Finding a crystal with a wanted elastic constant C11 among crystals of three elements

An elastic constant C11 of 88 GPa, within 10 GPa, is wanted from one of 13 crystals of three elements. Calculations with PBEsol in VASP 6.6.1 test the candidates one after another.

Earlier calculations give the mean nearest-neighbour distance of each candidate:

```
candidate              mean nearest-neighbour distance (Å)
Hf2CN (P4/mmm)                                      2.2739
CsAlSe2 (Fd-3m)                                     2.8432
ZnNi2Cu (Heusler)                                   2.4371
GaCuTe2 (I-42d)                                     2.5678
InAuPd (half-Heusler)                               2.7055
Rb4HCl3 (P4/mmm)                                    3.1593
HfWTe8 (P422)                                       2.8362
HfBeSi (P6_3/mmc)                                   2.3392
Rb4TiSe4 (P-43m)                                    2.8458
In2Ni3Ag (P6/mmm)                                   2.5841
Zr2RuB (P6_3/mmc)                                   2.4745
ZrCdO3 (R32)                                        2.1214
Sc2InN3 (I4/mmm)                                    2.2172
```

A guide for crystals of three elements: when the mean nearest-neighbour distance is larger, the elastic constant C11 is mostly lower. Earlier results show this.

We start with Rb4TiSe4, which gives 31 GPa.

Since the value is too low, the next candidate has a smaller mean nearest-neighbour distance. That is InAuPd, with 2.7055 Å. Its result is 103 GPa.

Assuming a straight line through the last two results, the target lies at a mean nearest-neighbour distance of about 2.7347 Å. We pick HfWTe8, whose mean nearest-neighbour distance of 2.8362 Å is closest, and get 91 GPa.

The target was 88 GPa, and this crystal meets it. We stop after three runs.